### Strain along [001] under uniaxial stress as a means of fixing the mean nearest-neighbour distance of Li2Te (antifluorite)

Target: a mean nearest-neighbour distance of 2.8269 Å ± 0.0006 Å for Li2Te (antifluorite). Parameter varied: strain along [001] under uniaxial stress. Method: PBE, Quantum ESPRESSO 7.5. Only the settings 0, +0.75, +1.5 and +2.25 % are available for the calculations.

The first run is made at 0 % and gives 2.8159 Å. The current result is too low. It is known that stretching a crystal usually moves its atoms apart, so the search moves to +0.75 %, where the value is 2.8195 Å. Drawing a straight line through the two latest results puts the target near +2.29 %, so the next run is at +2.25 %. It gives 2.8269 Å. The value is within the tolerance, which ends the search after three runs.